Among 14 crystals of space group I4/mmm, which one reaches a minimum direct gap of 1.38 eV, within 0.10 eV? Candidates are calculated one by one with r2SCAN in GPAW. Here is the mean nearest-neighbour distance for each candidate, taken from earlier calculations:

```
candidate	mean nearest-neighbour distance (Å)
CdPb2SeS2	2.786
Na2HgSe2	2.669
ScAg3Cl4F2	2.325
Ca2ZnN2	2.055
MgPb2TeSe2	2.922
Ba2HgH6	2.256
MgCu2S2	2.512
Ba2CdN2	2.276
SrC2	1.763
Ca2ZnP2	2.467
BaCu2Se2	2.685
Ca2ZnH6	1.972
K2HgO2	2.242
Ba2ZrO4	2.264
```

Earlier results for crystals of space group I4/mmm show that those with a larger mean nearest-neighbour distance mostly have a smaller minimum direct gap, which helps guide the choice. Starting with MgCu2S2, the result is 0.73 eV. To bring the value up, Ba2CdN2 is next, as its mean nearest-neighbour distance is smaller (2.276 Å). The result is 0.65 eV. Here Ba2CdN2 breaks the rule of thumb, moving away from the target, so more than mean nearest-neighbour distance matters. Since the result is below the target, I picked Ca2ZnN2, with a smaller mean nearest-neighbour distance of 2.055 Å, and got 1.35 eV. This crystal matches 1.38 eV within tolerance, which ends the search.